Which of 13 crystals that contain ruthenium has a density of 9.168 g/cm³, within 0.300 g/cm³? To answer this, I calculated the density of one candidate after another with PBEsol in VASP.

Each candidate's mean atomic mass is known in advance, as shown in the table below.

| candidate | structure | mean atomic mass (u) |
|---|---|---|
| Ru2Ge3 | P-4c2 | 84 |
| AlCu2Ru | F-43m | 64 |
| TaRuO4 | Cmmm | 58 |
| AgRu | Cmmm | 104 |
| KLaRu2O6 | Imm2 | 48 |
| CaRuO3 | I4/mcm | 38 |
| Sr2ScRuO6 | C2/m | 42 |
| PtRu3 | P-6m2 | 125 |
| Hf3Co2RuB3 | Amm2 | 87 |
| HfTaRu4Si4 | P4/mmm | 88 |
| NiPtRuSi6 | Imm2 | 58 |
| La3Al2RuO9 | P4/mmm | 48 |
| NiRuSi | half-Heusler | 63 |

Among crystals that contain ruthenium, a higher mean atomic mass has mostly gone with a higher density in earlier results, and I chose candidates accordingly.

Starting with HfTaRu4Si4, I obtain 9.768 g/cm³. Since the result exceeds the target, the next candidate has a lower mean atomic mass. I took Hf3Co2RuB3 (87 u) and obtained 12.214 g/cm³. Contrary to expectation, Hf3Co2RuB3 ends up further from the target, a reminder that the mean atomic mass is not all that counts. I continued from this point. Since the result exceeds the target, the next candidate has a lower mean atomic mass. I took TaRuO4 (58 u) and obtained 8.637 g/cm³. From a linear estimate based on the last two results, the target corresponds to a mean atomic mass near 62 u. The closest remaining candidate is NiRuSi, with 63 u. Its result is 7.694 g/cm³. The result of NiRuSi departs from the expected trend and moves away from the target, so more than the mean atomic mass is involved. The search went on. Since the result falls short of the target, the next candidate has a higher mean atomic mass. I took Ru2Ge3 (84 u) and obtained 9.262 g/cm³. This crystal is therefore the one I was looking for.